**Search among crystals of two elements for a specified Debye temperature**

Which of 9 crystals of two elements has a Debye temperature of 145.61 K within 10.00 K? To answer this, candidates were calculated one after another using MACE-MPA-0 as implemented in MACE 0.3.16. The mean nearest-neighbour distance of each candidate, as known from earlier calculations, is listed in the table below.

```
candidate   structure  mean nearest-neighbour distance (Å)
FeNi7           Fm-3m                                2.498
Ni2Rh       CdI2 type                                2.523
Co3Ag      Cu3Au type                                2.614
Ni3Cu      Cu3Au type                                2.510
SrBr2        fluorite                                3.222
CeO         rock salt                                2.493
SmY         NiAs type                                3.574
Ga3Ag2          P-3m1                                2.687
Ti5Cu3         P4/mmm                                2.701
```

Among crystals of two elements, a larger mean nearest-neighbour distance has in earlier results mostly gone with a lower Debye temperature. The selection of candidates was guided accordingly.

The first candidate is Co3Ag, for which the Debye temperature comes out at 400.43 K. This is too high, so a crystal with a larger mean nearest-neighbour distance was chosen next: SrBr2, with a mean nearest-neighbour distance of 3.222 Å. It gives 147.24 K. This is the crystal sought, identified after two runs.